Search among crystals that contain barium for a target c-axis thermal expansion coefficient at 300 K

To find which of 12 crystals that contain barium reaches a c-axis thermal expansion coefficient at 300 K of 19.3 ×10⁻⁶/K within 0.9 ×10⁻⁶/K, we ran PBEsol calculations in VASP, one candidate at a time. The formation energy of each candidate was already known from earlier calculations and is listed below.

| candidate | structure | formation energy (eV/atom) |
|---|---|---|
| BaMg2Sb2 | P-3m1 | −0.781 |
| BaZrO3 | I4/mcm | −3.426 |
| BaMg2As2 | P-3m1 | −0.956 |
| BaAlSiH | P3m1 | −0.471 |
| BaMg2P2 | P-3m1 | −0.957 |
| BaAgAs | P-6m2 | −0.792 |
| BaPdAs | P-6m2 | −0.948 |
| BaAgAs | P6_3/mmc | −0.812 |
| BaCd2As2 | P-3m1 | −0.641 |
| BaLiSb | P6_3/mmc | −0.968 |
| BaAuAs | P6_3/mmc | −0.951 |
| BaMg2Bi2 | P-3m1 | −0.650 |

Among crystals that contain barium, a higher formation energy had mostly gone with a larger c-axis thermal expansion coefficient at 300 K in earlier results, and we chose candidates accordingly. For BaAgAs (P6_3/mmc), the first candidate, the result was 17.4 ×10⁻⁶/K. The value was below the target. We moved to a higher formation energy and took BaMg2Bi2 (−0.650 eV/atom), which gave 18.2 ×10⁻⁶/K. This was too low, so a crystal with a higher formation energy came next: BaAlSiH, whose formation energy is −0.471 eV/atom. It gave 20.8 ×10⁻⁶/K. From a linear estimate through the last two results, the target lay near a formation energy of −0.574 eV/atom. Of the candidates left, BaCd2As2 came closest with −0.641 eV/atom. It gave 18.8 ×10⁻⁶/K. The target was met by BaCd2As2 at 18.8 ×10⁻⁶/K.